**Finding the share of Te replaced by Se that gives Te (Pm-3m) a target volume per atom**

The task is to find the share of Te replaced by Se at which Te (Pm-3m) has a volume per atom of 33.0 Å³, to within 0.5 Å³. The calculations use PET-OMat-S in UPET. Only 0, 37.5, 50, 75 and 100 % can be chosen as settings for a run.

We begin with 75 %, which gives 25.2 Å³. Since the result is too low and one run gives no direction, we add a run at 37.5 %. It gives 28.9 Å³. The last step went the right way but not far enough, so we go further, to 0 %. This gives 32.9 Å³. That is within the tolerance, and the search ends here.